### Candidates for a given band gap from crystals that contain selenium

We look for a crystal among 13 crystals that contain selenium whose band gap is 0.86 eV, to within 0.09 eV. Each candidate is calculated in turn, using PBEsol+D3 in SIESTA 5.4.2.

Below, the candidates are listed with their known mean atomic mass.

| candidate | structure | mean atomic mass (u) |
|---|---|---|
| Cd5Se2S3 | R3m | 81.6 |
| BiSbTeSe2 | R3m | 123.3 |
| Na3CaLuSe4 | P-43m | 66.7 |
| Al2TeSe | R3m | 65.1 |
| CaSe | rock salt | 59.5 |
| ZnSe | wurtzite | 72.2 |
| Hg5TeSe4 | I-4m2 | 144.6 |
| GaTlSe2 | I4/mcm | 108.0 |
| AlAgSeS | I2_12_12_1 | 61.5 |
| HgAl2Se4 | I-4 | 81.5 |
| MgCd2Se3 | P3m1 | 81.0 |
| Na4Ag4Te2SeS | I4mm | 74.1 |
| BaNa3LuSe4 | P-43m | 77.5 |

Within crystals that contain selenium, the mean atomic masses and band gaps from earlier results mostly move in opposite directions. A higher mean atomic mass thus points to a smaller band gap. This guides which candidate is tried next.

The search begins with GaTlSe2, which gives a band gap of 0.28 eV. Too low, so we move to a lower mean atomic mass. The candidate is Cd5Se2S3, at 81.6 u. The calculation yields 0.78 eV. This crystal fulfils the target of 0.86 eV. The search is complete.